### Target density for TaNbS4 (P-6m2): search over biaxial strain in the (0001) plane

At which biaxial strain in the (0001) plane does the density of TaNbS4 (P-6m2) reach 5.69 g/cm³, within 0.01 g/cm³? We answer this with rev-vdW-DF2 calculations in CP2K. Runs are possible only at 0, +0.8, +1.6 and +2.4 %, so the answer is limited to these settings.

The first run, at 0 %, gives 5.90 g/cm³. The current result is too high, and stretching a crystal usually lowers its density. The search accordingly continues with +0.8 % and obtains 5.83 g/cm³. Drawing a straight line through the last two points gives about +2.40 %. The nearest setting we can use, +2.4 %, yields 5.69 g/cm³. That meets the target of 5.69 g/cm³ within the tolerance. The search ends after three runs.